### Picking one of the crystals that contain arsenic by its minimum direct gap

The task is to find, among 12 crystals that contain arsenic, a crystal whose minimum direct gap is 3.8 eV within 0.1 eV. The calculations use optB88-vdW in VASP 6.6.1. They are done one candidate at a time. The atomic positions and cells had already been relaxed with PBE. The mean atomic mass is available for all candidates:

\begin{tabular}{lrr}
\hline
candidate & structure & mean atomic mass (u) \\
\hline
Al7Sb3As4 & R3m & 60.99 \\
Ga5AsP4 & Imm2 & 54.74 \\
Al5AsP4 & Imm2 & 33.37 \\
TaPb2AsO6 & Fm-3m & 76.63 \\
NbAsO5 & Cc & 35.40 \\
Ga3AsP2 & I-4m2 & 57.67 \\
TaAsO4 & Cmmm & 53.31 \\
Ta2NbAsO10 & Amm2 & 49.27 \\
Al3GaInAs5 & R3m & 64.01 \\
Al2Ga3InAs6 & C2 & 68.96 \\
Al3AsP2 & I-4m2 & 36.30 \\
Sc2AsPO8 & I-4m2 & 26.98 \\
\hline
\end{tabular}

Earlier results on crystals that contain arsenic help here. Where the mean atomic mass is higher, the minimum direct gap is mostly smaller. The next candidate is chosen on this basis.

First candidate: Ta2NbAsO10, with a minimum direct gap of 3.2 eV. The last result is too low. So the next candidate has a lower mean atomic mass: Al3AsP2, at 36.30 u. It gives 2.0 eV. The rule of thumb does not hold for Al3AsP2. Its result moved away from the target. Clearly, the mean atomic mass is not the only factor. We are below the target. We pick a crystal with a lower mean atomic mass. That is Sc2AsPO8, with 26.98 u, and it gives 3.8 eV. The target was 3.8 eV. This crystal meets it, so the search stops here.